This search sought the biaxial strain in the (100) plane giving Hf2VWO8 (Cmmm) a density of 8.291 g/cm³, within 0.020 g/cm³. All runs used r2SCAN with VASP. Runs were possible only at -1, 0, +1 and +2 %.

At -1 %, the first run gave 8.564 g/cm³.

It is known that stretching a crystal usually lowers its density. Because the current value was too high, 0 % was chosen next. It gave 8.424 g/cm³.

A linear estimate from the last two runs put the target near +0.9 %. The run at +1 %, the closest setting available, gave 8.289 g/cm³.

That met the target of 8.291 g/cm³ within the tolerance, which closed the search.